A target electron affinity among films that contain antimony

This search goes through 11 films that contain antimony for an electron affinity of 4.081 eV, within 0.010 eV. PBE calculations in Quantum ESPRESSO treat one candidate at a time.

Earlier calculations give the band gap of each candidate:

```
candidate,crystal structure,film,band gap (eV)
Ga2BiSb(11-20),R3m,4.5 Å,0.76
Al3Ga3Sb3As2P(10-10),P31m,18.8 Å,0.50
Ga3Sb2As(11-20),P3m1,8.6 Å,0.69
Ga4InSb5(11-20),R3m,4.5 Å,0.96
Ga2InSb2P(11-20),P3m1,8.7 Å,0.86
Al2GaIn2Sb5(100),Imm2,9.1 Å,0.84
CuSbS2(010),Pnma,3.8 Å,0.77
Ga5SbAs4(11-20),R3m,8.3 Å,0.94
BiSb3Te3Se3(010),Cm,8.3 Å,0.94
GaSb(110),zinc blende,17.6 Å,0.38
GaAlSb2(11-20),R3m,4.4 Å,1.17
```

Earlier results for films that contain antimony show that those with a larger band gap mostly have a smaller electron affinity. This guides the choice of candidate.

The search starts with Ga3Sb2As(11-20), which gives 3.969 eV.

The result falls short of the target, so a crystal with a smaller band gap follows. Al3Ga3Sb3As2P(10-10), with 0.50 eV, gives 4.017 eV.

Below the target. GaSb(110) has a smaller band gap, 0.38 eV, and gives 4.086 eV.

This crystal meets the target of 4.081 eV, and the search ends after three runs.